**Selecting one of the films that contain sulfur by its ionisation energy**

The problem is to find which of 14 films that contain sulfur has an ionisation energy of 5.817 eV, within 0.060 eV. The ionisation energy is calculated with PBEsol in Quantum ESPRESSO, for one candidate at a time.

The table below lists the mean nearest-neighbour distance of the candidates, as obtained in earlier calculations.

| candidate | crystal structure | film | mean nearest-neighbour distance (Å) |
|---|---|---|---|
| ZnCd4Se2S3(100) | Imm2 | 8.2 Å | 2.430 |
| ScBS3(100) | I-4m2 | 3.4 Å | 2.013 |
| MgSnCS(11-20) | R3m | 3.8 Å | 2.135 |
| Pb2TeS(010) | C2/m | 17.6 Å | 2.861 |
| CaSO4(100) | Cmcm | 7.0 Å | 1.627 |
| VBS4(100) | I-4 | 10.1 Å | 1.941 |
| Sn2SeS(11-20) | R-3m | 4.1 Å | 2.651 |
| CdZnS2(110) | I-42d | 4.0 Å | 2.297 |
| ZnS(11-20) | R3m | 3.8 Å | 2.236 |
| Pb3Se2S(100) | Immm | 8.5 Å | 2.778 |
| Sn2TeS(010) | Cm | 8.5 Å | 2.723 |
| Zn2SeS(11-20) | R3m | 5.8 Å | 2.301 |
| BiS2(001) | C2/m | 4.4 Å | 2.393 |
| Zn3Cd2SeS4(11-20) | R3m | 5.9 Å | 2.345 |

Among films that contain sulfur, a larger mean nearest-neighbour distance has mostly gone together with a lower ionisation energy in earlier results. We use this tendency to choose among the candidates.

Starting with Sn2SeS(11-20), we obtain 4.865 eV. The value lies below the target, which points to a crystal with a smaller mean nearest-neighbour distance. For ZnS(11-20), with 2.236 Å, the result is 6.154 eV. From a linear estimate based on the last two results, the target should lie at a mean nearest-neighbour distance of about 2.344 Å. The nearest candidate left is Zn3Cd2SeS4(11-20) (2.345 Å), which gives 5.874 eV. The target is met by Zn3Cd2SeS4(11-20), at 5.874 eV. In all, three runs were needed.